Finding the pressure that gives InBiS2 (P-6m2) the wanted volume per atom

We seek the pressure at which InBiS2 (P-6m2) attains a volume per atom of 25.4 Å³ to within 0.2 Å³, determining it through PBEsol calculations in VASP. Only the settings 0, 1.5, 3 and 6 GPa are accessible to the calculations, which restricts the comparison to these points.

A calculation at 1.5 GPa provides the starting value of 26.6 Å³. The result so far was too high, and since pressure lowers the volume per atom, the next run used 3 GPa, which gave 25.5 Å³. The result is therefore close enough to the target, and the search concluded after two runs.